**Selecting among crystals that contain aluminium by their formation energies**

I ask which of 9 crystals that contain aluminium has a formation energy of −2.201 eV/atom, within 0.080 eV/atom, and calculate the formation energy one candidate at a time with r2SCAN+rVV10 in VASP. Earlier calculations give the volume per atom for each candidate, as summarised below.

| candidate | volume per atom (Å³) |
|---|---|
| AlAuO2 (R-3m) | 11.04 |
| AlSbAsP (R3m) | 24.41 |
| Cr2AlC (P6_3/mmc) | 10.84 |
| AlGaIn2Sb4 (P-42m) | 31.73 |
| Na2AlGaS4 (I-4) | 22.08 |
| InAlSb2 (P-4m2) | 31.89 |
| Al3B4N7 (Cm) | 10.69 |
| Nb2Al3Pt (P6_3/mmc) | 15.57 |
| AlBiO3 (cubic perovskite) | 10.48 |

For crystals that contain aluminium, earlier results indicate that the formation energy is mostly higher where the volume per atom is larger. This guides my choice.

For the first candidate, Nb2Al3Pt, the calculation gives −0.777 eV/atom. The result exceeds the target. I therefore choose AlBiO3, whose volume per atom is smaller at 10.48 Å³, and obtain −2.352 eV/atom. Following a straight line through the last two results, the target should lie near a volume per atom of 10.97 Å³. The closest remaining candidate, AlAuO2 at 11.04 Å³, gives −2.177 eV/atom. The value agrees with −2.201 eV/atom within the tolerance, so this crystal is the answer to the search.